The task was to determine at which strain along [1-100] under uniaxial stress AlGaIn2Se3S (P3m1) has a transverse strain of 0.184 % to within 0.040 %. I answered it with PBE+D3(BJ) runs in VASP 6.6.1. My runs are restricted to a fixed set of settings, namely -1.6, -0.8, +0.8 and +1.6 %.

I began with a run at +0.8 %, which gave -0.189 %.

So far the result is too low. It is known that a crystal that is stretched in one direction usually shrinks across it. On that basis I continued with -1.6 %, which gave 0.381 %.

The linear estimate from the two latest runs is -0.77 %. Taking the nearest setting, -0.8 %, I obtained 0.191 %.

The result lies within the tolerance of the target, so no further runs are needed.